We searched for the share of S replaced by Se that brought the transverse speed of sound of ZnCd4S5 (Cm) to 1.78 km/s, within 0.01 km/s, using PET-OMAD-S calculations in UPET. The available settings were 0, 20, 60, 80 and 100 %, and no runs were made at other values.

The search began with a run at 0 % and a result of 2.02 km/s.

The opening run sat at one end of the range of settings, and its result was too high. That left settings on one side only, and the run at 20 % that followed gave 1.95 km/s.

Drawing a straight line through the last two results gave about 69 % for the target. The run at 60 %, the nearest possible setting, gave 1.84 km/s.

A straight line through the last two runs reached the target at about 82 %. The nearest available setting was 80 %, which gave 1.78 km/s.

This was close enough to the target, and we stopped the search at that point.